### On the choice of biaxial strain in the (111) plane that gives SrSnO3 (cubic perovskite) a desired volume per atom

This section follows a search for the biaxial strain in the (111) plane that gives SrSnO3 (cubic perovskite) a volume per atom of 13.20 Å³, within 0.04 Å³, the volume per atom being calculated with rigid-ion Morse in LAMMPS. At our disposal are runs at the settings -1.5, 0, +1.5 and +3 % and at no others, and it is within this set that the answer has to be found.

A first calculation at 0 % yields 13.46 Å³. It is known that stretching a crystal usually gives it more volume. With the current value too high, this fixes the side on which the search must continue, and the run with -1.5 % returned 13.20 Å³. The result falls within the tolerance of the target, and the search is complete after two runs.